Which of the crystals that contain titanium has the wanted formation energy

There are 10 crystals that contain titanium to choose from. The target is a formation energy of -3.014 eV/atom, with a tolerance of 0.100 eV/atom. The candidates are calculated one after another with PBE in Quantum ESPRESSO. For each candidate, the mean nearest-neighbour distance is already known from earlier work. The table shows these values.

```
candidate  structure  mean nearest-neighbour distance (Å)
TiNbSi2         Pmmm                               2.6031
TiO2          P3_221                               1.8175
TiNbN2      I4_1/amd                               2.1370
CaTi2PbO6     P4/mmm                               2.1111
Zr2HfTiO8       C222                               2.0206
ZrTi5N6         C2/m                               2.1115
TiCu         WC type                               2.7041
ZrTiNb2N4       C2/m                               2.1702
TiCd          P4/nmm                               2.8732
TiNb3Ru4        Cmmm                               2.6823
```

Among crystals that contain titanium, a larger mean nearest-neighbour distance mostly goes with a higher formation energy. This is known from earlier results. It helps us choose the next candidate. I started with ZrTi5N6. The calculation gives -1.712 eV/atom. The value lies above the target. A crystal with a smaller mean nearest-neighbour distance is therefore next. This is TiO2, at 1.8175 Å. The result is -3.016 eV/atom. The result lies within the tolerance. This crystal is the answer, found after two runs.